I ask which of 11 crystals that contain ruthenium has a c-axis phonon-limited resistivity at 300 K of 15.4 μΩ cm, within 1.0 μΩ cm, and calculate the c-axis phonon-limited resistivity at 300 K one candidate at a time with PBEsol in the unnamed plane-wave code. From earlier calculations, I have the following values of Drude plasma energy for the candidates.

\begin{tabular}{lrr}
\hline
candidate & structure & Drude plasma energy (eV) \\
\hline
Ru5Mo & P-6m2 & 7.24 \\
PtRu2 & P-62m & 5.68 \\
Ti3Ru2 & I4/mmm & 3.95 \\
NiCuRu & P3m1 & 6.06 \\
AlRu & P3m1 & 4.12 \\
VRuGe & P-6m2 & 5.18 \\
IrRu & P4/nmm & 9.57 \\
RhRu2 & CdI2 type & 8.81 \\
TaRuGe & P-6m2 & 5.74 \\
NbRuGe & P-6m2 & 5.52 \\
Ru3Mo & P-6m2 & 7.06 \\
\hline
\end{tabular}

I guide the selection by a trend seen in earlier results for crystals that contain ruthenium: a higher Drude plasma energy mostly comes with a lower c-axis phonon-limited resistivity at 300 K.

TaRuGe is calculated first and gives 19.5 μΩ cm. The result exceeds the target. I therefore choose NiCuRu, whose Drude plasma energy is higher at 6.06 eV, and obtain 15.6 μΩ cm. This crystal is the one sought, as its value is close enough to 15.4 μΩ cm to meet the tolerance.